The question is which of these 9 crystals of space group Cmcm has a density of states near the Fermi level of 0.73 states/eV per atom, within 0.02 states/eV per atom. The density of states near the Fermi level is calculated with SCAN in VASP 6.6.1, one candidate at a time. Before these calculations, the structures had been relaxed with r2SCAN.

The table below gives the known mean atomic mass of each candidate.

| candidate | mean atomic mass (u) |
|---|---|
| GaRe3 | 157.1 |
| AlRe3 | 146.4 |
| LaAu | 167.9 |
| AlMoB | 44.6 |
| MnCu2Sn | 75.2 |
| SrPb | 147.4 |
| LaPd | 122.7 |
| LaPt | 167.0 |
| Re3C | 142.7 |

Among crystals of space group Cmcm, a higher mean atomic mass has mostly gone with a higher density of states near the Fermi level in earlier results, so the next candidate is chosen accordingly.

The search begins with SrPb, which gives 0.41 states/eV per atom. That is too low, so the next pick has a higher mean atomic mass: LaPt, with 167.0 u. It gives 0.72 states/eV per atom. After two runs, the target is met by LaPt with 0.72 states/eV per atom.